# Finding the share of Zn replaced by Cd that gives MgZn5O6 (P3m1) the wanted lattice parameter c

I want to find the share of Zn replaced by Cd at which MgZn5O6 (P3m1) has a lattice parameter c of 15.93 Å, to within 0.08 Å. The runs use MACE-MPA-0 in MACE. The setup allows runs at 0, 20, 60, 80 and 100 %, with no settings in between or beyond these.

At 20 % the result is 16.32 Å.

This is above the target. To see how the value responds, I run at 60 % as well and get 17.11 Å.

The straight line through the two latest points crosses the target at roughly 0 %. At 0 %, the nearest setting, the value is 15.89 Å.

That is close enough to the target of 15.93 Å, and the search stops after three runs.